### Mean nearest-neighbour distance of InAuPdPt (Pmm2) as a function of biaxial strain in the (001) plane

At which biaxial strain in the (001) plane does InAuPdPt (Pmm2) attain a mean nearest-neighbour distance of 2.861 Å, within a tolerance of 0.001 Å? Calculations with PBE in VASP 6.6.1 are used to answer this. The set of admissible settings is restricted to -1, -0.5, 0, +0.5 and +1 %.

The search begins at 0 %, where the result is 2.849 Å.

The present value is too low. As stretching a crystal usually moves its atoms apart, the appropriate next setting is +0.5 %. The calculation at this setting gives 2.855 Å.

From the last two points, a linear estimate puts the target at roughly +1.00 %. Using +1 %, the nearest available setting, the calculation gives 2.861 Å.

This result is within the tolerance, and the search ends after three runs.

All runs discussed in this section are collected in the following table, ordered as they were made.

```
strain (%)  mean nearest-neighbour distance (Å)
0                                         2.849
0.5                                       2.855
1                                         2.861
```